## Finding the pressure that gives ZnAl2O4 (spinel) its wanted minimum direct gap

For ZnAl2O4 (spinel), we search for the pressure that brings the minimum direct gap to 4.7 eV, within 0.1 eV. Each run uses optB88-vdW in SIESTA. PBEsol provides the relaxed crystal structures that these calculations start from. The available runs use 0, 3, 6 and 12 GPa, and nothing lies in between.

We start at 0 GPa and obtain 4.3 eV. The search starts at the end of the available range, but the value there is too low. As a result, every remaining candidate lies on one side, and 3 GPa comes next. It yields 4.4 eV. The last two runs, joined by a straight line, point to about 12.0 GPa. At 12 GPa, the nearest available setting, we find 4.7 eV. That is close enough to the target of 4.7 eV, and the search ends here.